The task here is to find the share of Zr replaced by Al at which the mean nearest-neighbour distance of ZrB2 (P6/mmm) comes to 2.070 Å, within 0.006 Å. We answer it by calculation with r2SCAN in VASP 6.6.1. Only a discrete set of settings can be examined here, namely 0, 33.3, 66.7 and 100 %.

Starting at 100 %, we find 1.944 Å. Because the opening run used a setting at the end of the range and fell short, every remaining candidate lies on a single side of it. We take 33.3 % next and obtain 2.010 Å.

We moved the right way, though not far enough, and so continue to 0 %, which yields 2.069 Å. The result meets the target of 2.070 Å within the tolerance, which ends the search after three runs.